**Identifying a crystal among films that contain lutetium with a required surface energy**

This brief records a search among 11 films that contain lutetium for a surface energy of 0.910 J/m² (tolerance 0.040 J/m²). Each candidate is calculated in turn with SevenNet at the SevenNet-l3i5 level. Earlier calculations provide the mean nearest-neighbour distance for every candidate, as given in the following table.

| candidate | crystal structure | film | mean nearest-neighbour distance (Å) |
|---|---|---|---|
| LaLuY2O6(11-20) | P3m1 | 5.5 Å | 2.1832 |
| LuOF(0001) | R-3m | 6.2 Å | 2.2456 |
| LuInO3(10-11) | R-3 | 9.2 Å | 2.1096 |
| Lu2O3(0001) | P-3m1 | 17.2 Å | 2.2229 |
| LuTaO4(010) | C2/c | 16.3 Å | 1.9508 |
| Li2LuIn(110) | Heusler | 7.2 Å | 2.8514 |
| La3LuO6(010) | Cm | 3.8 Å | 2.2079 |
| LuN(001) | rock salt | 9.5 Å | 2.3140 |
| LuNi2B2C(100) | I4/mmm | 3.5 Å | 1.8032 |
| LuS(001) | rock salt | 15.9 Å | 2.6426 |
| LuNbO4(001) | P2/c | 10.5 Å | 1.9603 |

In earlier results for films that contain lutetium, the mean nearest-neighbour distance and the surface energy mostly move in opposite directions, so that a larger mean nearest-neighbour distance tends to accompany a lower surface energy. This informs the choice of candidate.

The first candidate is LuInO3(10-11), with a surface energy of 1.639 J/m². The result is too high, so a crystal with a larger mean nearest-neighbour distance is taken next: LuS(001), with a mean nearest-neighbour distance of 2.6426 Å. It gives 0.521 J/m². The value lies below the target. Moving to a smaller mean nearest-neighbour distance, the next choice is LuN(001) (mean nearest-neighbour distance: 2.3140 Å), with the result 1.121 J/m². The search is concluded without success. On the evidence so far, and following the rule that directed the search, a mean nearest-neighbour distance between 2.3140 Å and 2.6426 Å would be required. No candidate yet untried lies in that interval. The result nearest to it was 1.121 J/m², obtained for LuN(001).